# Finding the biaxial strain in the (0001) plane that gives Si3Ge3N8 (P-6) a chosen minimum direct gap

Target: a minimum direct gap of 3.415 eV for Si3Ge3N8 (P-6), within 0.020 eV. The setting to vary is the biaxial strain in the (0001) plane. All runs use PBE in VASP. The crystal structures were relaxed beforehand with PBEsol. Only -3, -2, -1 and 0 % can be used. Other settings are not available for runs.

The search starts at 0 %. The result is 3.247 eV. Run one sat at the edge of the available settings. It came out too low. The remaining candidates all lie on one side. Next is -2 %. Its value is 3.529 eV. A straight line through the last two runs reaches the target at about -1.2 %. The nearest available setting is -1 %. It gives 3.421 eV. This lies within the tolerance. The search took three runs.